# Crystals that contain tin with a given shear modulus

The search seeks, among 9 crystals that contain tin, one with a shear modulus of 7.91 GPa to within 1.00 GPa, calculating each candidate in turn with MACE-MPA-0 in MACE.

From earlier calculations, the candidates have the following volumes per atom.

| candidate | volume per atom (Å³) |
|---|---|
| Si3Sn (P3m1) | 24.0 |
| YSn3 (Cu3Au type) | 26.3 |
| Sn2SO3 (R-3m) | 17.1 |
| GeSnC3 (R3m) | 12.7 |
| GeSnPb2 (P-4m2) | 35.5 |
| Ge4Sn (R3m) | 25.6 |
| Mg2SiSnO6 (Cc) | 12.0 |
| Ac2ZnSn (Heusler) | 32.6 |
| GeSnS2 (P4/mmm) | 22.7 |

In earlier results for crystals that contain tin, those with a larger volume per atom mostly showed a lower shear modulus. Candidates are chosen with this in mind. For Mg2SiSnO6, the first candidate, the shear modulus comes out as 48.04 GPa. The value is too high. Ac2ZnSn is calculated next, because its volume per atom of 32.6 Å³ is larger. The result is 12.04 GPa. The last two results, joined by a straight line, point to a volume per atom near 35.0 Å³. Among those left, GeSnPb2 at 35.5 Å³ is closest, and it gives 7.81 GPa. It is thus the crystal sought, found after three runs.